Dependence of the density of CaCdO2 (P4/mmm) on biaxial strain in the (001) plane

The aim was to find the biaxial strain in the (001) plane that brings the density of CaCdO2 (P4/mmm) to 5.439 g/cm³, within 0.010 g/cm³. The calculations used PBE in SIESTA 5.4.2. The accessible settings are restricted to 0, +1.2, +2.4 and +3.6 %.

We started at 0 % and obtained 5.519 g/cm³. So far the result is too high. It is known that stretching a crystal usually lowers its density. The search therefore moves to +1.2 %. There the value is 5.433 g/cm³. This meets the tolerance. In total, the search required two runs. An interpolation between the runs places the exact value of 5.439 g/cm³ at about +1.12 %.